The question was at which strain along [0001] under uniaxial stress the volume per atom of Si3Ge3N8 (R3) would be 10.52 Å³, with a tolerance of 0.01 Å³. It was answered by runs with PBEsol in VASP 6.6.1. Calculations could be carried out only at 0, +1.5, +3 and +4.5 %.

The run at 0 % came first and gave 10.43 Å³. The result up to this point was too low. Because stretching a crystal usually gives it more volume, the setting was changed to +1.5 %. This gave 10.52 Å³. With this value inside the tolerance, the search was complete after two runs.